## Finding the biaxial strain in the (100) plane at which TiMoSi2Ge2 (C2) reaches a target density

The aim here is to find the biaxial strain in the (100) plane at which the density of TiMoSi2Ge2 (C2) equals 6.53 g/cm³ to within 0.02 g/cm³. The calculations use PBEsol as implemented in GPAW 26.7.0. Calculations are available only at -1.2, 0, +1.2 and +2.4 %.

The search starts at 0 %, where the result is 6.65 g/cm³. So far the value is too high. It is known that stretching a crystal usually lowers its density. The next run accordingly used +2.4 % and obtained 6.42 g/cm³.

A straight line through the previous two results crosses the target at about +1.3 %. Taking the nearest available setting, +1.2 %, yields 6.54 g/cm³. This lies within the tolerance, and the search ends after three runs.